This search looks for the pressure that gives Na3TaNb2O9 (P-3m1) a band gap of 1.802 eV. The tolerance is 0.008 eV. Each run uses PBE in SIESTA. Settings are fixed in advance. They are 0, 5, 10 and 15 GPa, and runs are possible at these only.

The search starts at 5 GPa. The result is 1.754 eV. The result lies below the target. A second setting is needed to see the trend. At 0 GPa, the value is 1.698 eV. A linear estimate from the last two runs points to about 9.3 GPa. The closest setting that can be used is 10 GPa. The result there is 1.804 eV. This is within the tolerance. The search ends.